## Finding the biaxial strain in the (100) plane that gives YScSi2O7 (C2) a chosen minimum direct gap

Problem: find the biaxial strain in the (100) plane for which the calculated minimum direct gap of YScSi2O7 (C2) lies within 0.002 eV of 4.953 eV. Method: PBEsol, in GPAW. Only the following settings are available for runs: -0.8, 0, +0.8 and +1.6 %.

Starting at -0.8 %, we find 4.958 eV. The result at the extreme setting exceeds the target, which leaves settings on a single side. Of these, +0.8 % is the next to run, and it returns 4.886 eV. The target lies between the results at -0.8 % and +0.8 %, so we try 0 %, which lies between them. It gives 4.950 eV. No setting meets the target of 4.953 eV. Its value lies between the results for the neighbouring settings -0.8 % and 0 %, but both miss the tolerance. The nearer one is 0 %, which gives 4.950 eV. Interpolating linearly between them, the target would be reached at about -0.30 %.